At which share of Ta replaced by Mo does the Young's modulus of TaB2 (P6/mmm) reach 526.15 GPa, within 5.00 GPa? We answer this with PBEsol calculations in Quantum ESPRESSO 7.5. Keep in mind that runs can be done at 0, 33.3, 66.7 and 100 % and nowhere in between.

Start with 66.7 %: the result is 452.89 GPa. The value is too low. With only one run we cannot yet tell which direction raises it, so a second run follows at 100 %: 425.31 GPa.

Wrong direction. Going to the other side, at 33.3 %, gives 483.76 GPa. We need to go further in the same direction. At 0 %, the result is 523.33 GPa. This meets the target within the tolerance, and the search ends.